We look among 10 crystals of space group P-3m1 for one with a maximum zone-centre phonon frequency without LO shift of 109 cm⁻¹, within 10 cm⁻¹. The maximum zone-centre phonon frequency without LO shift is calculated with PET-OMat-S in UPET, one candidate after another.

As a starting point, earlier calculations supply the bulk modulus of each candidate, summarised below.

| candidate | bulk modulus (GPa) |
|---|---|
| Fe3Co4Ni2Sn3 | 148 |
| Ru2W | 275 |
| Rb3BrCl2 | 15 |
| HfMo2N3 | 291 |
| Zn2SnTe2Se | 51 |
| Ca3SeS2 | 54 |
| MnFeTe2 | 54 |
| Ba3SeS2 | 39 |
| Ni7IrSi4 | 216 |
| Nb2BiAsS4 | 91 |

To guide the choice, we rely on earlier results for crystals of space group P-3m1: in these, a higher bulk modulus is mostly found together with a higher maximum zone-centre phonon frequency without LO shift.

For Zn2SnTe2Se, the first candidate, the calculation yields 147 cm⁻¹. Since the value is too high, we choose Rb3BrCl2, which has a lower bulk modulus of 15 GPa. The calculation yields 106 cm⁻¹. With this value inside the tolerance, the search is complete after two runs, and this crystal is the one sought.